The question here is which of 9 crystals that contain oxygen has a band gap of 3.9 eV, within 0.2 eV. We calculate the band gap for one candidate at a time with GLLB-SC in GPAW 26.7.0. Before these calculations, all structures were relaxed with PBE. For each candidate the mean atomic mass is already available:

```
candidate  structure  mean atomic mass (u)
Ga2O3           R-3c                    37
Sc2Si2O7        C2/m                    23
AlTlO2         Fd-3m                    66
Zn2CdO3       Cmc2_1                    49
Si3GeO8           C2                    24
HfGeO4         I-4m2                    53
SrZrAl2O6       Imm2                    33
MgSb2O6     P4_2/mnm                    40
SnPb2O4     P4_2/mbc                    85
```

The choice is guided by a trend seen in earlier results for crystals that contain oxygen: the ones with a higher mean atomic mass mostly have a smaller band gap. Our first calculation is for SrZrAl2O6. The result is 6.3 eV. The result is above the target, so we move to a higher mean atomic mass and try HfGeO4, at 53 u. It gives 5.0 eV. Drawing a straight line through the last two points, the target should be near a mean atomic mass of 70 u. We take AlTlO2 (66 u), the nearest one left, and get 4.7 eV. To bring the value down, we choose a crystal with a higher mean atomic mass, namely SnPb2O4 (85 u). The result is 3.8 eV. This crystal meets the target of 3.9 eV within the tolerance, and the search ends.